# Which of the crystals of two elements meets the Young's modulus requirement

Which of 11 crystals of two elements has a Young's modulus of 176.1 GPa, within 10.0 GPa? To answer this, the Young's modulus is calculated with r2SCAN+SOC in VASP for one candidate after another. For each candidate, the mean nearest-neighbour distance has been calculated before. These values are collected in the table below.

```
candidate	mean nearest-neighbour distance (Å)
ScAl3 (Cu3Au type)	2.89
Mg2Si (antifluorite)	2.74
InAs (wurtzite)	2.64
ScN (rock salt)	2.25
AlN (rock salt)	2.02
YF3 (ReO3 type)	2.18
TaAs (I4_1md)	2.61
ScF3 (ReO3 type)	2.02
TlCl (rock salt)	3.21
AlF3 (ReO3 type)	1.80
YBi (rock salt)	3.16
```

Since earlier results for crystals of two elements mostly pair a larger mean nearest-neighbour distance with a lower Young's modulus, the mean nearest-neighbour distance of each candidate serves as a guide to its Young's modulus.

Starting with YBi, the calculated Young's modulus is 89.5 GPa. Since the value is too low, the next choice is ScAl3, with a smaller mean nearest-neighbour distance of 2.89 Å. The result is 183.0 GPa. This crystal meets the requirement, and the search ends here.